The question was what biaxial strain in the (100) plane brings the band gap of AlGa2N3 (Cm) to 2.499 eV, give or take 0.002 eV. I searched for the answer with PBE in VASP. The settings available to me are -4.5, -3, -1.5 and 0 %, and nothing in between.

The first calculation was at 0 %. It came out at 2.384 eV.

The value from my first run was too low, and that run had used the last setting available in that direction. That left one side only, so I tried −3 % and got 2.494 eV.

Still not far enough, so I pushed on to −4.5 %, which gave 2.500 eV.

That falls within the tolerance, so I did not need further runs. It took three runs in all.

Below are all the runs I just described, in the order I made them.

| strain (%) | band gap (eV) |
|---|---|
| 0 | 2.384 |
| −3 | 2.494 |
| −4.5 | 2.500 |